Problem: for Y2GaInSe6 (P-6m2), which pressure brings the lattice parameter c to 15.6359 Å within 0.0200 Å? Each trial is a PBEsol calculation in VASP. The available settings are limited to 0, 2, 4 and 6 GPa.

We begin at 0 GPa and obtain 15.9754 Å. With the value too high and given that pressure usually shortens the lattice parameters, the search moves to 2 GPa. Result: 15.7893 Å. By a straight line through the last two runs, the target lies at about 3.6 GPa. Running 4 GPa, the closest available, yields 15.6330 Å. This lies within the tolerance, so the search ends after three runs.